# Share of Zn replaced by Cd as a control on the band gap of Zn4SeS3 (Cm)

Using PBEsol in GPAW, we look for the share of Zn replaced by Cd that brings the band gap of Zn4SeS3 (Cm) to 1.07 eV, allowing a tolerance of 0.04 eV. It should be kept in mind that the calculations were restricted to 0, 25, 50, 75 and 100 %.

Starting at 0 %, the result is 1.77 eV. Starting from an end setting, the search obtained a value above the target, so only settings on the opposite side remain under consideration. Of these, 50 % is taken next and gives 1.05 eV. With the result now inside the tolerance, the search ends. It required two runs in all.